Which of these 9 crystals that contain selenium has a minimum direct gap of 1.071 eV, within 0.050 eV? I answered this with LDA calculations in Quantum ESPRESSO, one candidate after another. The geometries come from an earlier relaxation with r2SCAN.

I already have the mean atomic mass for all candidates, as follows.

\begin{tabular}{lr}
\hline
candidate & mean atomic mass (u) \\
\hline
Pb5Se3S2 (C2/m) & 133.70 \\
ZrSnSe2S2 (P-4) & 72.00 \\
CdSe (zinc blende) & 95.69 \\
Pb7Te3Se3S (Cm) & 150.16 \\
Zn5SeS4 (I-4m2) & 53.41 \\
MgAl2Se4 (I-42m) & 56.31 \\
Zn4Se3S (P3m1) & 66.31 \\
CdPbSe2 (P3m1) & 119.39 \\
AlCuSe2 (P6\_3/mmc) & 62.12 \\
\hline
\end{tabular}

The choice is guided by earlier results for crystals that contain selenium, where a higher mean atomic mass has mostly come with a smaller minimum direct gap.

I start with MgAl2Se4, which gives 1.946 eV. To bring the value down I go to a higher mean atomic mass: CdSe at 95.69 u gives 0.252 eV. Going by a straight line through the last two results, the target lies near a mean atomic mass of 76.65 u. The closest remaining candidate is ZrSnSe2S2, at 72.00 u, which gives 1.041 eV. The result for ZrSnSe2S2 is 1.041 eV, which meets the target. In total I made three runs.